The maximum zone-centre phonon frequency without LO shift of BaZrO3 (cubic perovskite) as a function of pressure, and where it meets the target

To see at which pressure BaZrO3 (cubic perovskite) attains a maximum zone-centre phonon frequency without LO shift of 482 cm⁻¹, within 2 cm⁻¹, we run a sequence of calculations with PBE in Quantum ESPRESSO. We should keep in mind that runs can only be made at the following settings: 0, 1.5, 3 and 4.5 GPa.

At 0 GPa, the starting point, the result is 469 cm⁻¹. The first run used a setting at one end of the available range, and its value came out too low. Only settings on one side remain, so the next run uses 1.5 GPa. It gives 481 cm⁻¹. This meets the target: at 1.5 GPa the value is 481 cm⁻¹, after two runs in all.